## Selecting a crystal from the crystals of space group P3m1 by its longitudinal speed of sound

Among 9 crystals of space group P3m1, we searched for one with a longitudinal speed of sound of 4.77 km/s, within 0.10 km/s, calculating one candidate at a time with the unnamed code at the PBEsol level.

The following table collects the volumes per atom of the candidates, which are known from earlier calculations.

| candidate | volume per atom (Å³) |
|---|---|
| InCuAuSb | 20.3 |
| Ge3C | 17.0 |
| Y3Sc2InSb6 | 27.1 |
| AlIn5Sb3As3 | 30.4 |
| TiMoN | 11.9 |
| HfNbMo2N4 | 10.4 |
| HfMo2SiC4 | 12.7 |
| TaNb2WC2 | 13.4 |
| Hg6Te3Se2S | 31.0 |

Earlier results for crystals of space group P3m1 show that those with a larger volume per atom mostly have a lower longitudinal speed of sound. This guides the choice among the candidates.

For the first candidate, Hg6Te3Se2S, the calculation gives 2.83 km/s. Being too low, this led us to a candidate with a smaller volume per atom, namely Ge3C (17.0 Å³), for which the calculation gives 5.32 km/s. A linear estimate from the last two results places the target near a volume per atom of 20.1 Å³. The closest remaining candidate is InCuAuSb, with 20.3 Å³. It gives 3.69 km/s. The search therefore concludes without finding a suitable crystal. According to the guiding rule and the values obtained so far, the volume per atom of the wanted crystal should lie between 17.0 Å³ and 20.3 Å³, but every untried candidate lies outside this window. The nearest value, 5.32 km/s, was found for Ge3C.